## Finding the isotropic strain that gives HfN (rock salt) its desired volume per atom

Calculations with r2SCAN, performed in the unnamed plane-wave code, are used to locate the isotropic strain at which HfN (rock salt) has a volume per atom of 10.3 Å³, within 0.1 Å³. Within this study, a crystal can be computed at -5.99, -3.93, 0, +0.33 and +0.9 % only.

A first calculation at 0 % yields 11.6 Å³. It is well established that a stretched lattice has more volume per atom. As the current result was too high, the setting −5.99 % was the sensible next choice, and it returned 9.6 Å³. The two latest results, joined by a straight line, suggest about −3.89 %. At −3.93 %, the closest available value, the calculation gives 10.3 Å³. The value is acceptably close to 10.3 Å³, and no further runs are required.